### How to find the biaxial strain in the (001) plane that gives MgPb3O4 (I4mm) a wanted minimum direct gap

We want to find the biaxial strain in the (001) plane at which MgPb3O4 (I4mm) has a minimum direct gap of 2.06 eV, allowing 0.01 eV either way. Each run is a calculation with rev-vdW-DF2 in VASP 6.6.1. Runs are available at 0, +0.75, +1.5 and +2.25 % and at no other settings.

We start at 0 % and get 2.24 eV. The value from the first run, made at the end of the range, is too high. The remaining settings all lie on one side, so +0.75 % comes next. It yields 2.18 eV. The straight line through our last two points crosses the target near +2.25 %. Running at +2.25 %, the closest setting, gives 2.07 eV. This result is close enough to the target, so the search stops after three runs.

The table below lists every run described above, in the order in which it was made.

```
strain (%)  minimum direct gap (eV)
0                              2.24
0.75                           2.18
2.25                           2.07
```